**Finding the strain along [0001] under uniaxial stress at which Al3SbAs2 (P3m1) reaches a set uniaxial stress**

This search concerns Al3SbAs2 (P3m1): which strain along [0001] under uniaxial stress gives a uniaxial stress of -1.1 GPa, within 0.2 GPa? Each run is an r2SCAN+D3(BJ) calculation in GPAW. We can only run the calculations at -1.5, -0.75, +0.75 and +1.5 %.

The search opens with a run at +1.5 %, which gives 1.9 GPa. So far the result is too high. We know that more stretching needs more tensile stress, so the next run uses -0.75 %. It gives -1.0 GPa. This is within the tolerance, so the search ends here.